Which of 9 crystals of the CsCl type has a maximum zone-centre phonon frequency without LO shift of 136.98 cm⁻¹ within 8.00 cm⁻¹ is determined by PBEsol calculations in Quantum ESPRESSO 7.5, one candidate at a time. Each candidate's bulk modulus, as obtained in earlier calculations, is given in the table.

<table>
<tr><th>candidate</th><th>bulk modulus (GPa)</th></tr>
<tr><td>CoB</td><td>350.4</td></tr>
<tr><td>TaNb</td><td>197.1</td></tr>
<tr><td>CaTl</td><td>37.5</td></tr>
<tr><td>CdAg</td><td>102.0</td></tr>
<tr><td>BaHg</td><td>28.8</td></tr>
<tr><td>AlCo</td><td>195.9</td></tr>
<tr><td>TiNi</td><td>176.8</td></tr>
<tr><td>LiTl</td><td>33.1</td></tr>
<tr><td>VMo</td><td>244.5</td></tr>
</table>

In crystals of the CsCl type, earlier results link a higher bulk modulus mostly to a higher maximum zone-centre phonon frequency without LO shift. This trend guides which candidate comes next.

TaNb comes first and gives 198.24 cm⁻¹. Since the value exceeds the target, CdAg follows, with a lower bulk modulus (102.0 GPa) and a result of 137.84 cm⁻¹. This is within tolerance of the target, 136.98 cm⁻¹, so this crystal is the one sought. The search took two runs.